The aim here is to find the biaxial strain in the (001) plane for which TaNb3P4 (C2) has an in-plane stress of 5.97 GPa, to within 1.00 GPa. Calculations were carried out with the unnamed plane-wave code at the PBEsol level. Runs are available at -3, -1.5, +1.5 and +3 % and at no other settings.

The initial setting of -3 % results in -16.33 GPa. Because more stretching needs more tensile stress, a result that is too low points towards -1.5 %. The calculation at that setting gives -7.57 GPa.

A straight line through the last two runs reaches the target at about +0.8 %. The nearest available setting is +1.5 %, which gives 6.46 GPa. With the target of 5.97 GPa now matched within the tolerance, the search ends after three runs.

For completeness, the calculations are collected in the following table in chronological order.

| strain (%) | in-plane stress (GPa) |
|---|---|
| -3 | -16.33 |
| -1.5 | -7.57 |
| 1.5 | 6.46 |